One of 12 crystals with the cubic perovskite structure is to be found whose shear modulus is 33.75 GPa, to within 1.00 GPa. PET-OMat-S calculations in UPET 0.3.1 treat one candidate at a time.

Earlier calculations give the formation energy of each candidate:

| candidate | formation energy (eV/atom) |
|---|---|
| YMnS3 | −0.9326 |
| CsCdBr3 | −1.3793 |
| SrCuH3 | −0.3202 |
| CsCaCl3 | −2.4595 |
| RbSnBr3 | −1.3105 |
| YCoS3 | −0.7455 |
| NdFeS3 | −0.9091 |
| KVH3 | −0.0254 |
| RbGeBr3 | −1.1964 |
| KNbH3 | 0.1392 |
| PrFeS3 | −0.9376 |
| RbPbBr3 | −1.3768 |

Earlier results for crystals with the cubic perovskite structure show that those with a higher formation energy mostly have a higher shear modulus. This guides the choice. First candidate: KNbH3, with 38.30 GPa. Too high, so next a crystal with a lower formation energy: KVH3, at −0.0254 eV/atom. It gives 33.78 GPa. This is the crystal sought, and the search stops here after two runs.